The task is to find, among 13 crystals of space group P-4m2, a crystal whose minimum direct gap is 2.829 eV within 0.060 eV. Calculations with r2SCAN in VASP 6.6.1 treat one candidate after another. Known from earlier work, the volume per atom of each candidate is shown below.

```
candidate	volume per atom (Å³)
Al2GaInSb4	30.7
ZrTiPd2Sn2	20.6
AlGaIn2Sb4	32.1
Zn6Te5S	26.9
CdZnS2	22.4
YGaAs2	28.2
MgZn2PbTe4	34.0
YGaP2	25.6
Al2Ga3InN6	11.7
Nb2Co2SiGe	14.9
YGaN2	14.7
NbBiO4	12.5
ZrTiO4	10.6
```

Within crystals of space group P-4m2, earlier results link a larger volume per atom to a smaller minimum direct gap in most cases. This points the search to the next candidate. We begin with Nb2Co2SiGe. Its minimum direct gap comes out as 1.535 eV. Since the value falls short of the target, Al2Ga3InN6 follows, with a smaller volume per atom of 11.7 Å³. It yields 1.890 eV. The result is below the target. We turn to ZrTiO4, whose volume per atom is smaller at 10.6 Å³, and obtain 2.846 eV. This result lies within the tolerance, which identifies the crystal being searched for.